### Setting the lattice parameter b of TaGaNi3Cu3 (Pmmm) by adjusting the pressure

I ask at which pressure the lattice parameter b of TaGaNi3Cu3 (Pmmm) reaches 3.84 Å, within 0.01 Å, and answer this with PBEsol calculations in VASP 6.6.1. For this question I was limited to 0, 4, 8 and 12 GPa.

A first calculation at 0 GPa results in 3.86 Å.

At this point my result was too high. It is known that pressure usually shortens the lattice parameters, so the next setting I chose was 4 GPa, and it yielded 3.84 Å. The result agrees with 3.84 Å within the tolerance, which concluded the search. In total I made two runs.